At what biaxial strain in the (100) plane does the volume per atom of ZrPtS4 (P2/m) reach 19.53 Å³, within 0.05 Å³? Calculations with PBE+D3(BJ) in VASP answer this. For this search, the available settings are -3, -2, -1 and 0 %. Values in between cannot be calculated.

The search begins at -1 %, with a result of 19.45 Å³. Our value is too low. Because stretching a crystal usually gives it more volume, the search moves toward 0 %. That run gives 19.68 Å³. The search ends without a match. Settings -1 % and 0 % are neighbours, and 19.53 Å³ falls between their results. Both miss the tolerance. Of the two, -1 % comes closest at 19.45 Å³. Linear interpolation puts the target near -0.7 %.